Calculations with PET-OMat-S in UPET serve to find the pressure at which the change in volume per atom of Pt3Sn (Cu3Au type) equals −3.75 % within 0.10 %. Runs could be performed at 2, 4, 6 and 8 GPa and at no other settings.

A first calculation at 6 GPa gives −2.87 %. Since the value is too high and one run leaves the direction open, the next run is at 8 GPa, giving −3.73 %. This falls within the tolerance, which concludes the search.